The task is to find which of 12 films that contain boron has an ionisation energy of 5.80 eV, within 0.08 eV. The ionisation energy is computed with r2SCAN in GPAW, one candidate at a time.

Previous calculations provide the band gap for every candidate:

```
candidate,crystal structure,film,band gap (eV)
B2PN(11-20),R3m,8.6 Å,0.581
B6P(0001),R-3m,7.9 Å,1.456
Al2InBP4(11-20),P3m1,7.5 Å,1.596
SrB6(311),Pm-3m,5.0 Å,0.224
BP(110),zinc blende,19.2 Å,0.598
TlBS3(010),P2_1/c,11.8 Å,2.217
BSbO4(100),I-4,12.0 Å,3.006
AlBN2(11-20),P3m1,7.1 Å,2.985
NaBF4(001),Cmcm,3.5 Å,8.554
Al2B3As5(100),C2,4.1 Å,0.476
RbBSe3(001),P2_1/c,11.9 Å,1.883
Al2BAsP2(100),I-4m2,7.3 Å,0.408
```

In earlier results for films that contain boron, candidates with a larger band gap mostly showed a higher ionisation energy. That trend guides the selection here.

1. The calculation for RbBSe3(001), our first candidate, returns 4.92 eV.
2. That is below the target, so the next candidate should have a larger band gap: BSbO4(100), whose band gap is 3.006 eV. It gives 6.74 eV.
3. According to a straight line through the two most recent results, the target corresponds to a band gap of about 2.426 eV. The candidate closest to this value is TlBS3(010), with 2.217 eV, and it produces 4.95 eV.
4. A straight line through the last two results suggests a band gap near 2.592 eV. AlBN2(11-20), at 2.985 eV, is the nearest remaining candidate and yields 5.13 eV.

Based on the results so far and the rule used to guide the search, the crystal we want should have a band gap between 2.985 eV and 3.006 eV. None of the remaining untried candidates falls in that range. The closest result was that of AlBN2(11-20), at 5.13 eV.